# Determination of the biaxial strain in the (0001) plane required for a target density in Sb8Se9 (R-3m)

The aim was to identify the biaxial strain in the (0001) plane at which Sb8Se9 (R-3m) has a density of 5.933 g/cm³, within 0.006 g/cm³. To this end, r2SCAN+D3(BJ) calculations were carried out with VASP. Runs can be performed only at the settings -1, 0, +1 and +2 %, and no intermediate values are accessible.

The first calculation, performed at 0 %, yielded 5.967 g/cm³. The value obtained so far was too high. Since stretching a crystal usually lowers its density, the search moved to +2 %, which gave 5.890 g/cm³. A linear estimate from the previous two runs suggests +0.9 %. Accordingly, +1 % was chosen as the nearest available setting, yielding 5.930 g/cm³. Agreement within the tolerance was thereby reached after three runs, and the search was ended.